This search looks for the biaxial strain in the (110) plane that brings the band gap of SiO2 (rutile) to 6.35 eV, with a tolerance of 0.08 eV, using rSCAN calculations run in GPAW. The geometries were taken from an earlier relaxation with PBEsol. We were able to run the calculations at 0, +1.5, +3 and +4.5 %, and at no other settings.

We begin at +3 %, which yields 5.31 eV.

The value is below the target. Since one run alone does not indicate the direction, we try 0 %, which gives 6.31 eV. The result is close enough to the target of 6.35 eV, and the search stops after two runs.